**Finding the biaxial strain in the (010) plane that gives BiSbSe2I2 (Pmn2_1) the wanted density**

The question addressed here is at which biaxial strain in the (010) plane the density of BiSbSe2I2 (Pmn2_1) reaches 6.637 g/cm³, within 0.010 g/cm³, and calculations with UPET at the PET-OMat-S+D3(BJ) level are used to answer it. Only the settings -2.25, -1.5, -0.75 and 0 % are accessible to the calculations, which restricts the comparison to these points.

The opening run is made at 0 % and returns 6.571 g/cm³.

The result so far was too low, and since stretching a crystal usually lowers its density, the next run used −0.75 %, which gave 6.639 g/cm³.

The result is therefore close enough to the target, and the search concluded after two runs.